Goal: among 14 films with (111) faces, find one whose ionisation energy is 8.282 eV, allowing 0.100 eV either way. We run PBE in VASP 6.6.1 for one candidate at a time.

We start from the band gap of the candidates, which earlier calculations have already provided.

```
candidate      crystal structure                              film  band gap (eV)
Rb2SnBr6(111)              Fm-3m                            12.7 Å          1.523
CdF2(111)               fluorite                            15.9 Å          2.980
PbF2(111)               fluorite                             6.9 Å          4.500
Ge(111)                  diamond                  10.0 Å, H-capped          0.336
Rb2TeCl6(111)              Fm-3m                            12.2 Å          2.718
Si(111)                  diamond                   9.5 Å, H-capped          1.142
Si3H(111)                      –  10 Å, H-capped, H at the surface          1.144
Mg2Sn(111)          antifluorite                             3.9 Å          0.294
Cu2O(111)                  Pn-3m                             7.5 Å          0.545
Rb2TiCl6(111)              Fm-3m                             5.9 Å          2.303
Mg2Ge(111)          antifluorite                            14.8 Å          0.428
Li2O(111)           antifluorite                            21.4 Å          2.970
K2S(111)            antifluorite                            17.2 Å          2.078
Cs2TeCl6(111)              Fm-3m                             6.2 Å          2.865
```

Among films with (111) faces, a larger band gap has mostly gone together with a higher ionisation energy in earlier results, which helps guide the choice here. Our first calculation is for Rb2TiCl6(111). The result is 6.769 eV. Since that falls short, we go for a larger band gap. CdF2(111), with a band gap of 2.980 eV, gives 8.263 eV. This crystal meets the target of 8.282 eV within the tolerance, and the search ends.